Biaxial strain in its plane needed for the target minimum direct gap of Pb2SeS (single layer)

The task is to find the biaxial strain in its plane giving Pb2SeS (single layer) a minimum direct gap of 1.159 eV, to within 0.002 eV. Runs are done with LDA in Quantum ESPRESSO. Runs are possible only at -1.6, -0.8, +0.8 and +1.6 %.

At −0.8 %, the first run gives 1.165 eV. The value is too high, but a single run cannot tell which way to move. At +1.6 % we get 1.276 eV. The last step moved away from the target. At −1.6 %, on the other side, the result is 1.159 eV. That lies within tolerance of the target of 1.159 eV. The search ends after three runs.